### Screening of crystals of space group R3m for a wanted minimum direct gap

To identify which of 14 crystals of space group R3m reaches a minimum direct gap of 1.311 eV, within 0.200 eV, the candidates are calculated in turn with r2SCAN in the unnamed plane-wave code. The mean atomic mass of each candidate is already known and is listed below.

| candidate | mean atomic mass (u) |
|---|---|
| ZrHf2SnO8 | 57.91 |
| LiCSN | 16.25 |
| ScZnAlO4 | 28.76 |
| ZnSnSbAs | 95.19 |
| CdS | 72.23 |
| Al4GaSb5 | 78.65 |
| Si7SnC8 | 25.71 |
| Al4SbAs2P | 51.31 |
| Al5As2P2N | 36.07 |
| AgCSN | 41.49 |
| Al2O3 | 20.39 |
| MgGeN2 | 31.24 |
| ZrC | 51.62 |
| K2HN | 23.30 |

It is known from earlier results for crystals of space group R3m that the minimum direct gap is mostly smaller when the mean atomic mass is higher. The search is directed accordingly.

For ZrC, taken first, the minimum direct gap is found to be 1.012 eV. The result falls short of the target, and a candidate with a lower mean atomic mass is therefore chosen, namely Al4SbAs2P (51.31 u). It yields 1.176 eV. This crystal is therefore the one sought, and the search is ended.